Question: which of 13 films with (11-20) faces that contain phosphorus has an electron affinity of 4.68 eV, within 0.06 eV? We calculate the electron affinity with PBE+D3 in CP2K, one candidate at a time. Structure relaxation was done separately, with PBE. From earlier calculations, the band gap of each candidate is already known:

```
candidate           crystal structure    film  band gap (eV)
Ga2In2AsP3(11-20)                 R3m   8.2 Å           1.32
Al5As4P(11-20)                    R3m   8.0 Å           1.23
Al4AsP3(11-20)                    R3m   3.9 Å           2.24
Ga2AsP(11-20)                     R3m   6.0 Å           0.42
GaInSbP(11-20)                    R3m   6.4 Å           0.23
Ga4SbAsP2(11-20)                  R3m  10.2 Å           0.70
Mg2PBr(11-20)                     R3m  12.7 Å           0.90
CaGa2P2(11-20)               P6_3/mmc   3.9 Å           0.67
Al3Ga2As2P3(11-20)                R3m   7.9 Å           1.28
Li3P(11-20)                  P6_3/mmc   8.5 Å           1.01
CdSnSbP(11-20)                    R3m   4.4 Å           0.98
In2PN(11-20)                     P3m1   5.8 Å           0.57
ZnSiAsP(11-20)                    R3m   3.9 Å           0.50
```

In earlier results for films with (11-20) faces that contain phosphorus, band gap and electron affinity mostly move in opposite directions: a larger band gap, a smaller electron affinity. That tells us where to look. The first crystal calculated is Al3Ga2As2P3(11-20). Result: 4.25 eV. The value falls short. A smaller band gap should help, so Mg2PBr(11-20), at 0.90 eV. It gives 4.48 eV. A straight line through the last two results puts the target at a band gap of about 0.57 eV. Of the candidates left, In2PN(11-20) comes nearest, at 0.57 eV, and gives 4.70 eV. That settles it. This crystal is the one looked for.